We determine the thickness of a film with (010) faces for which the mean nearest-neighbour distance of W2Mo (Cmmm) comes to 2.6918 Å, within 0.0030 Å, by a sequence of calculations with MACE-MPA-0 in MACE. At settings other than 4.8, 9.5, 14.3 and 19.1 Å, no runs could be done.

The search begins at 14.3 Å, where the result is 2.7078 Å. The result exceeds the target, and one run alone does not show which way the setting should change. A second run at 19.1 Å gives 2.7160 Å. The step was in the wrong direction. Going to the opposite side, at 9.5 Å, gives 2.6899 Å. The result therefore agrees with the target of 2.6918 Å within the tolerance, and no further run is needed.